The target is a band gap of 2.24 eV, with a tolerance of 0.09 eV. We compute candidates from 9 crystals that contain zinc one after the other, using PBE in FLEUR. A relaxation with PBEsol precedes these calculations and fixes the structures. We start from the mean atomic mass, which is known for all candidates:

```
candidate,mean atomic mass (u)
Zn2CdO3 (P6_3mc),48.5
TiTaZnSi (Fmmm),80.6
Mg3ZnO4 (P4/mmm),25.3
ZnCdHg2S4 (P3m1),88.4
Mn3Zn2O8 (C2/m),32.6
Zn4S3O (Cm),46.7
MgZnO2 (C2/m),30.4
ZnPbB4 (Pmmm),52.6
ZnNi3C (Pm-3m),50.7
```

Among crystals that contain zinc, a higher mean atomic mass has mostly gone together with a smaller band gap in earlier results, and the search makes use of this.

The search opens with Zn4S3O. Its band gap is 0.81 eV.

Too low. Next comes Mg3ZnO4, with a lower mean atomic mass of 25.3 u. We obtain 2.66 eV.

A straight line through the last two results puts the target at a mean atomic mass of about 30.2 u. Among the remaining candidates MgZnO2 comes nearest (30.4 u), and it gives 2.26 eV.

This crystal is the one the search looks for, and the search ends after three runs.